# How I found the biaxial strain in the (0001) plane for a chosen elastic constant C11 in AlGa2N3 (P3m1)

To find the biaxial strain in the (0001) plane that brings the elastic constant C11 of AlGa2N3 (P3m1) to 354.3 GPa (within 3.0 GPa), I ran a series of PBEsol calculations in Quantum ESPRESSO 7.5. My runs are limited to 0, +1, +2 and +3 %, with nothing in between.

First I tried +3 %. That gives 317.6 GPa. A run at one limit of the range gave a value that is too low. The search can only move inward from there. Next comes +2 %, with a result of 336.9 GPa.

Fitting a straight line to the last two points puts the target near +1.1 %, so I ran the closest available setting, +1 %, and got 355.8 GPa. That falls inside the tolerance, and the search took three runs in total.